Using PBEsol in the unnamed plane-wave code, we calculate the volume per atom of Ba2LaNbO6 (C2/m) at several values of the biaxial strain in the (010) plane until it reaches 15.40 Å³, within 0.02 Å³. Here the available settings are -2.4, -1.6, -0.8 and 0 %, and results exist for no others.

The search opens with a run at -1.6 %, which gives 15.54 Å³. We know that stretching a crystal usually gives it more volume. With the value so far too high, this tells us to continue with -2.4 %, and that run yields 15.40 Å³. This meets the target of 15.40 Å³ within the tolerance, which ends the search.